FeCoAs2 (Pmn2_1): adjusting biaxial strain in the (001) plane to obtain a required volume per atom

At which biaxial strain in the (001) plane does the volume per atom of FeCoAs2 (Pmn2_1) reach 13.17 Å³, within 0.03 Å³? This is determined here through PBEsol calculations in VASP 6.6.1. The runs were restricted to -2.4, -1.2, 0, +1.2 and +2.4 %, and no other settings can be evaluated.

Starting at 0 %, the value obtained is 12.81 Å³. At this stage the result is too low. It is known that stretching a crystal usually gives it more volume. The search therefore moves to +1.2 %, where the value is 12.98 Å³. On a linear estimate from the last two runs, about +2.5 % is required. The run at +2.4 %, closest to this, gives 13.16 Å³. This lies within the tolerance, and the search ends here.